Setting the mean nearest-neighbour distance of Sb2S3 (R-3m) by means of biaxial strain in the (0001) plane

The target is a mean nearest-neighbour distance of 2.7113 Å for Sb2S3 (R-3m), with a tolerance of 0.0010 Å. The setting varied is the biaxial strain in the (0001) plane. Each run uses PBE+D3(BJ) in VASP 6.6.1. Calculations are available only at -0.75, 0, +0.75 and +1.5 %.

The starting point is -0.75 %. There the value is 2.6986 Å. A result that is too low calls for a change of setting. The change is chosen because stretching a crystal usually moves its atoms apart. +0.75 % is taken next. It yields 2.7113 Å. This is within the tolerance. The search ends here.